We have 10 crystals of space group Pmmm. We want one with a density of 3.5 g/cm³, give or take 0.2 g/cm³. Each candidate is calculated in turn, using PBE in VASP 6.6.1. The mean atomic mass needs no new calculation. Here are the known values for all candidates.

```
candidate,mean atomic mass (u)
CaAlCuAs2,56
Fe3Ni4Hg,75
Ti4Si3Ge,44
ZrTiO4,34
Al7Co,31
Ga2Co3Ag3,80
NaCaAlAs2,48
GaNi2Cu2Ag3,80
MnZnNi2,59
VCoSi2,42
```

For crystals of space group Pmmm, past results show a trend. When the mean atomic mass is higher, the density is mostly higher as well. We let this guide the search.

1. First up: Ti4Si3Ge. We get a density of 4.8 g/cm³.
2. Since the value exceeds the target, the next candidate should have a lower mean atomic mass. This is ZrTiO4, at 34 u, which yields 4.7 g/cm³.
3. Above the target, so the next candidate should have a lower mean atomic mass. Al7Co, at 31 u, gives 3.4 g/cm³.

So this is the crystal that matches the target of 3.5 g/cm³. The search ends.